**Looking for a target ionisation energy among films that contain tellurium**

Out of 9 films that contain tellurium, we want the one with an ionisation energy of 5.45 eV, give or take 0.03 eV. Each candidate gets its own PBE run in CP2K 2026.2. One thing to know: the crystal structures came from an earlier relaxation with LDA. First, the band gap of each candidate. These come from earlier calculations.

```
candidate,crystal structure,film,band gap (eV)
Ga2GeTe(11-20),R3m,8.3 Å,0.562
Pb2TeSe(11-20),R-3m,8.8 Å,0.845
CdSnTe2(11-20),R-3m,4.3 Å,0.806
CdHgTeS(11-20),P3m1,6.5 Å,1.460
ZnCdTeSe(11-20),R3m,6.3 Å,1.666
Cd5Te4S(11-20),R3m,4.5 Å,2.262
ScIn3Te4(100),I-42m,12.4 Å,0.400
MgSnTeS(11-20),R3m,10.1 Å,0.589
Zr2TeSO2(100),P2_1,17.4 Å,1.059
```

Earlier results for films that contain tellurium show a pattern. Those with a larger band gap mostly have a higher ionisation energy. We use that to pick the next candidate.

The first run is ScIn3Te4(100), and it gives 4.94 eV.

Below target. Next is Zr2TeSO2(100), whose band gap is larger, at 1.059 eV. We get 5.23 eV.

Linear estimate: a band gap of about 1.559 eV. Closest remaining: CdHgTeS(11-20), at 1.460 eV. Value: 5.45 eV.

This crystal fits. The search ends here.